# Searching crystals of space group R-3m for a chosen band gap

Here we look for a crystal with a band gap of 1.99 eV, within 0.10 eV, among 10 crystals of space group R-3m. One candidate at a time is calculated with LDA using GPAW 26.7.0. As a preparation step, all crystal structures were relaxed with PBE.

To guide the choice, the table below gives the known mean atomic mass for every candidate.

```
candidate   mean atomic mass (u)
K6CrIrF12                     35
NiCu                          61
Ca4Au2PbBi                   121
InCuO2                        53
Ca4Cu2PbBi                    88
LiInF4                        33
NaScF4                        24
Ca4Ag2PbBi                    99
Mg2ZnPt3                     117
ScCuF4                        31
```

For crystals of space group R-3m, earlier results show a common pattern: when the mean atomic mass is higher, the band gap is mostly smaller. Let's use that to pick candidates.

The first candidate is LiInF4, and its band gap comes out as 3.62 eV.

That is too high, so next is a crystal with a higher mean atomic mass: NiCu, at 61 u. It gives 0.00 eV.

Using a straight line through the two latest results, the estimate is a mean atomic mass of about 46 u. Of the candidates left, InCuO2 (53 u) is closest, and its result is 0.23 eV.

That falls short, so the next candidate is K6CrIrF12, with a lower mean atomic mass of 35 u. Its result is 2.06 eV.

With 2.06 eV, K6CrIrF12 meets the target of 1.99 eV. The search took four runs.